Matching a given ionisation energy among films that contain chlorine

This section searches 14 films that contain chlorine for one whose ionisation energy is 7.67 eV, within 0.10 eV. Each candidate is calculated separately with HSE06@PBE in GPAW 26.7.0. The crystal structures were relaxed beforehand with PBEsol, a different method from the one used for these values. For each candidate, the band gap has been determined in earlier calculations:

```
candidate	crystal structure	film	band gap (eV)
SrCl2(111)	fluorite	16.0 Å	6.61
NaClO3(001)	P2_1/m	6.2 Å	6.89
Hg2P3Cl(001)	C2/c	11.2 Å	0.55
Sr2CN2Cl2(100)	C2/m	4.8 Å	4.60
Al2Ga2P2NCl3(100)	–	10 Å, N at the surface	3.03
RbCl(001)	rock salt	6.5 Å	6.02
CsSrCl3(110)	Cmcm	12.4 Å	6.07
K3Se2Cl3O7(010)	–	8 Å, Se at the surface	3.53
Rb4HCl3(110)	P4/mmm	9.7 Å	3.79
Ag2BrCl(11-20)	R-3m	5.9 Å	2.10
BiSeCl(001)	Pnma	15.0 Å	2.37
Ba3ICl5(10-10)	–	14 Å, I at the surface	4.61
LiCl(110)	rock salt	12.6 Å	6.37
CsRbCl2(10-10)	P-3m1	4.0 Å	5.69
```

Among films that contain chlorine, earlier calculations indicate that those with a larger band gap generally also have a higher ionisation energy, and the selection was made on this basis.

Starting with Sr2CN2Cl2(100), the calculated value is 6.01 eV. The result lies below the target, so NaClO3(001), whose band gap is larger at 6.89 eV, is calculated next. It yields 7.84 eV. From the last two results, a linear estimate gives a band gap of roughly 6.68 eV. The nearest remaining candidate, SrCl2(111), has 6.61 eV and gives 8.22 eV. The result for SrCl2(111) moved away from the target, contrary to the rule of thumb, so the band gap does not alone determine the outcome. The search continues. Since the result is too high, CsRbCl2(10-10) is chosen next for its smaller band gap of 5.69 eV. Its calculated value is 7.02 eV. A straight line through the last two results puts the target at a band gap of about 6.19 eV. Of the remaining candidates, CsSrCl3(110) comes nearest, with 6.07 eV, and gives 7.70 eV. Its value lies within the tolerance, and it is thus the crystal sought.